For ZrHf2Ti2N5 (R3m), the aim was to find the biaxial strain in the (0001) plane at which the strain normal to the plane reaches 0.6 %, to within 0.1 %. The calculations were made with LDA in the unnamed code. Only the settings -1.5, -0.75, +0.75 and +1.5 % can be run, and no values in between.

The first run, at +1.5 %, gave −1.2 %.

It is known that a crystal that is stretched in a plane usually gets thinner across it. As the value was too low, the next run used −0.75 %, and the result was 0.6 %.

As this is within the tolerance, no further runs were needed. The search took two runs in total.